This section looks for an ionisation energy of 5.489 eV among 11 films with (100) faces, with a tolerance of 0.200 eV. Calculations use vdW-DF-cx in SIESTA and are done one by one. The geometries used here come from a prior PBEsol relaxation. The following table gives the band gap of every candidate. The values come from earlier calculations.

```
candidate,crystal structure,film,band gap (eV)
MgTaNbO6(100),P-42_1m,4.7 Å,3.010
NaNiO2(100),C2/m,5.0 Å,0.231
Ga3AsP2(100),Cmc2_1,5.8 Å,0.994
HfO2(100),P4_2/nmc,3.6 Å,3.888
ZrO2(100),Pca2_1,7.9 Å,3.563
Sr4BiSb(100),I4mm,5.0 Å,0.268
AlIn4As3P2(100),I-4m2,6.3 Å,0.373
Zn4CdSe5(100),I-4m2,8.1 Å,1.962
TaPO5(100),P4/nmm,6.5 Å,2.895
La2Si3N4O3(100),P-42_1m,11.7 Å,1.925
NbAlO4(100),C2/m,17.4 Å,3.118
```

Among films with (100) faces, earlier results link a larger band gap to a higher ionisation energy in most cases. We use this to choose.

Sr4BiSb(100) is calculated first. The ionisation energy is 0.791 eV.

Too low. Next is ZrO2(100), whose band gap is larger at 3.563 eV. The result is 7.133 eV.

The linear estimate for the band gap is about 2.709 eV. TaPO5(100) comes closest among the remaining candidates, at 2.895 eV. Result: 7.928 eV.

The result for TaPO5(100) moved away from the target, against the rule of thumb. The band gap is not all that counts. The search continues. To bring the value down, a crystal with a smaller band gap is chosen. This is Ga3AsP2(100) (0.994 eV), which gives 5.410 eV.

This crystal matches the target. No further candidates are needed.